The biaxial strain in the (001) plane at which the mean nearest-neighbour distance of SnPbTeSe (P4/mmm) reaches 3.104 Å, within 0.004 Å, was sought by calculations at the revTPSS level with VASP. No runs can be carried out except at -3, -2, -1 and 0 %.

The starting point was 0 %, for which 3.120 Å was found.
So far the result is too high. It is known that stretching a crystal usually moves its atoms apart. Accordingly, −2 % is chosen as the next setting, and 3.075 Å is obtained.
A straight line through the last two runs reaches the target at about −0.7 %. The nearest available setting, −1 %, was used next and gave 3.106 Å.
The search was concluded at −1 %, where 3.106 Å meets the target of 3.104 Å. Altogether, three runs were needed.